Aim of these runs: find the biaxial strain in the (10-10) plane at which the band gap of ZnHgS2 (P3m1) comes to 0.552 eV within 0.005 eV. Method: PBE+D3(BJ), program: SIESTA. The settings available to me are -1, -0.5, 0, +0.5 and +1 %, and no others.

Starting point: 0 %, giving 0.595 eV.
The value is above the target, but one point is not enough to know which way to go. At −0.5 % I get 0.603 eV.
Wrong direction. Next run at +0.5 %, on the other side: 0.551 eV.
That is inside the tolerance, and I need no further runs.
Interpolating between runs places exactly 0.552 eV near +0.489 %.